**A search over biaxial strain in the (110) plane for a target minimum direct gap in CsBr (CsCl type)**

The question is at which biaxial strain in the (110) plane the minimum direct gap of CsBr (CsCl type) reaches 4.34 eV, within 0.01 eV. We answer it with PBEsol calculations in VASP. In this protocol, the allowed settings are fixed to -2.4, -1.2, 0, +1.2 and +2.4 %. Intermediate settings cannot be run.

We start at 0 % and obtain 4.43 eV. This is too high, and one point alone does not tell us which way to move. The second run, at +2.4 %, gives 4.28 eV. A straight line through the two latest points gives about +1.4 %. We run the nearest available setting, +1.2 %, and get 4.35 eV. With this, the target of 4.34 eV is met within the tolerance, and the search stops.